Here we search for the pressure that brings the mean nearest-neighbour distance of Al2GaB3N6 (P3m1) to 1.7269 Å, to within 0.0004 Å. Each trial is a calculation with rev-vdW-DF2 in Quantum ESPRESSO. Only 0, 2, 4 and 6 GPa are available as settings for the runs, and any answer must be chosen from among them.

We begin with a first run at 0 GPa, which gives 1.7295 Å.

Because the current value is too high, we need to push it the other way. Here a basic physical fact helps: pressure usually brings the atoms closer together. Following it, we choose 2 GPa and obtain 1.7268 Å.

That result is close enough to the target, 1.7269 Å, and the search ends after two runs.

Between the runs, the value would pass through exactly 1.7269 Å at about 1.93 GPa, according to interpolation.